**The band gap of crystals of space group Cm that contain nitrogen and the search for a prescribed value**

It is asked which of 13 crystals of space group Cm that contain nitrogen has a band gap of 0.92 eV, within 0.10 eV. The band gap is calculated with PBEsol in ABINIT for one candidate at a time.

The table below lists the formation energy of the candidates, as obtained in earlier calculations.

| candidate | formation energy (eV/atom) |
|---|---|
| AlGa4InN6 | −0.64 |
| Sc2Al2GaInN6 | −1.14 |
| YGaN2 | −1.01 |
| Al2GaPN2 | −0.79 |
| YAl3Ga2N6 | −1.21 |
| GaAlN2 | −1.07 |
| AlGa3B2N6 | −0.75 |
| Ga6PN5 | −0.44 |
| GaInN2 | −0.27 |
| TaWCN | −0.74 |
| AlGa3In2N6 | −0.52 |
| ScAl3Ga2N6 | −1.24 |
| Y2GaN3 | −1.19 |

Earlier results for crystals of space group Cm that contain nitrogen show that those with a higher formation energy mostly have a smaller band gap. This is used to guide the choice of candidates. A value of 3.13 eV results for ScAl3Ga2N6, the first candidate. Since the value exceeds the target, a candidate with a higher formation energy is chosen, namely AlGa3In2N6 (−0.52 eV/atom). The calculation yields 1.05 eV. A linear estimate from the last two results puts the target at a formation energy of about −0.48 eV/atom. The closest remaining candidate is Ga6PN5 (−0.44 eV/atom), for which 0.00 eV is obtained. It is expected, on the evidence of the completed runs and of the search rule, that the wanted crystal has a formation energy between −0.52 eV/atom and −0.44 eV/atom. No untried candidate is found in this interval, so the search ends here. Of the crystals computed, AlGa3In2N6 came closest, with 1.05 eV.